Which of 11 crystals of two elements has a density of 9.978 g/cm³, to within 0.400 g/cm³? To answer this, the density is calculated for individual candidates in turn, using r2SCAN in GPAW 26.7.0. The mean atomic mass of each candidate is already known and is listed below.

```
candidate     structure  mean atomic mass (u)
KPb2        cubic Laves                151.17
FePt          CsCl type                125.46
Ru2Ge3            P-4c2                 84.01
WSi2           fluorite                 80.00
PbSe               Cmcm                143.09
Ta3Sn             Pm-3n                165.39
CaC2             rutile                 21.37
Ni3Sn             Fm-3m                 73.70
SiGe7              Pmm2                 67.06
Nb3Si             Pm-3n                 76.70
Rh2Sb      antifluorite                109.19
```

The selection relies on a trend seen in earlier results for crystals of two elements: those with a higher mean atomic mass mostly have a higher density. Starting with WSi2, the calculation yields a density of 7.903 g/cm³. With the result too low, a candidate with a higher mean atomic mass is selected, namely Rh2Sb at 109.19 u. It yields 10.009 g/cm³. The search is therefore complete, with this crystal as the result after two runs.